# Searching crystals of space group Fm-3m that contain fluorine for a wanted band gap

The question is which of 10 crystals of space group Fm-3m that contain fluorine has a band gap of 6.168 eV, within 0.200 eV. The band gap is calculated with LDA in CP2K, one candidate at a time. The crystal structures had been relaxed with PBEsol before these calculations.

Below is the mean atomic mass of each candidate, which is already known.

| candidate | mean atomic mass (u) |
|---|---|
| Na2MnAgF6 | 32.3 |
| K2MnAgF6 | 35.5 |
| K3CrF6 | 28.3 |
| K3ScF6 | 27.6 |
| Rb2MnAgF6 | 44.8 |
| K3FeF6 | 28.7 |
| Cs2InAgF6 | 60.2 |
| K3GaF6 | 30.1 |
| Cs2MnAgF6 | 54.3 |
| K3CoF6 | 29.0 |

The choice of candidates rests on earlier results for crystals of space group Fm-3m that contain fluorine: those with a higher mean atomic mass mostly have a smaller band gap.

1. Cs2InAgF6 comes first. The calculation gives 1.691 eV.
2. Too low. I moved to a lower mean atomic mass with Na2MnAgF6 (32.3 u), which gives 0.000 eV.
3. Against the rule of thumb, Na2MnAgF6 moved the value away from the target. The mean atomic mass evidently does not decide alone. I continued from there. Since the value is too low, the next choice is K3ScF6, whose mean atomic mass is lower at 27.6 u. The result is 6.130 eV.

So this crystal is the one that was wanted, and no further candidates need to be checked.